### Which biaxial strain in the (001) plane gives NiCu2Sn (Cmcm) the wanted volume per atom

Target: a volume per atom of 13.897 Å³ for NiCu2Sn (Cmcm), within 0.010 Å³. The biaxial strain in the (001) plane is varied. Runs use PET-OMat-S in UPET. Runs are available only at -1, -0.5, 0, +0.5 and +1 %.

The search starts at 0 %. The result is 13.822 Å³.
The value is too low, and stretching a crystal usually gives it more volume. So +1 % comes next. It gives 13.965 Å³.
A straight line through the two latest runs meets the target at about +0.52 %. At +0.5 %, the nearest setting, the run gives 13.894 Å³.
That is close enough to 13.897 Å³. Search done after three runs.